Search for the pressure at which Si3Ge3N8 (P-6) reaches a target change in volume per atom

The change in volume per atom of Si3Ge3N8 (P-6) is to reach -4.4 %, within 0.3 %, by choice of the pressure. Runs use PBE in VASP 6.6.1. The available settings are limited to 5, 10, 15 and 20 GPa.

At 20 GPa the result is -8.5 %.
The result of the first run, made at an end of the range, is too low. Only settings on one side are left, and 15 GPa comes next, giving -6.6 %.
The last two runs, joined by a straight line, put the target at about 9.2 GPa. The run at 10 GPa, nearest available, gives -4.5 %.
The result is within the tolerance, and the search stops.